For WMoSi4 (Cmmm), the goal is a mean nearest-neighbour distance of 2.542 Å within 0.003 Å, and PBE calculations in VASP 6.6.1 are used to find the thickness of a film with (010) faces that achieves it. Runs were possible at 3.9, 7.9, 11.8 and 15.7 Å and at no other settings, which limits the question to these points.

The first run, at 15.7 Å, gives 2.575 Å.
With the first run at a limit of the range and its value too high, the search could move in one direction only. It turned next to 7.9 Å, and the result was 2.541 Å.
That is close enough to the target of 2.542 Å, and the search is complete after two runs.